We had 13 bismuth-doped crystals and wanted one with a change in volume per atom of 1.743 %, give or take 0.100 %. Each candidate took its own MACE-MPA-0 calculation in MACE 0.3.16, one after the other. The table below gave the distance to the site's neighbours for every candidate, taken from earlier calculations.

| candidate | crystal structure | defect | mean distance to neighbours (Å) |
|---|---|---|---|
| LaYAl2O6 | R32 | Bi-doped, cell of 40 atoms | 2.3622 |
| SiSn | R3m | Bi-doped, cell of 32 atoms | 2.8863 |
| Cu2ZnSnS4 | I-4 | Bi-doped, cell of 40 atoms | 2.7186 |
| GeSn | P3m1 | Bi-doped, cell of 24 atoms | 2.9105 |
| SnSiO4 | Cmmm | Bi-doped, cell of 48 atoms | 2.1774 |
| SnPbSe2 | R-3m | Bi-doped, cell of 28 atoms | 3.0054 |
| Li3Zn | Fm-3m | Bi-doped, cell of 32 atoms | 2.8955 |
| MnSiN2 | Pna2_1 | Bi-doped, cell of 32 atoms | 2.2693 |
| TaNbN2 | P-6m2 | Bi-doped, cell of 48 atoms | 2.3874 |
| SnPbTeS | R3m | Bi-doped, cell of 28 atoms | 3.2472 |
| TiTaO4 | Cmmm | Bi-doped, −1% biaxial strain in the (100) plane, cell of 24 atoms | 2.2723 |
| FeSe | NiAs type | Bi-doped, cell of 32 atoms | 2.9006 |
| CaRuPb2O6 | R-3 | Bi-doped, cell of 30 atoms | 2.3955 |

Among bismuth-doped crystals, earlier results showed a larger distance to the site's neighbours mostly going with a smaller change in volume per atom, and that guided which candidate we picked. The search began with Bi-doped SnPbSe2, at 0.217 %. With the result below the target, we chose Bi-doped CaRuPb2O6, which had a smaller distance to the site's neighbours at 2.3955 Å, and got 0.523 %. It was too low, so we went for a crystal with a smaller distance to the site's neighbours. That was Bi-doped SnSiO4, at 2.1774 Å, and it came out at 1.690 %. That matched 1.743 %, which made this the crystal we had been after.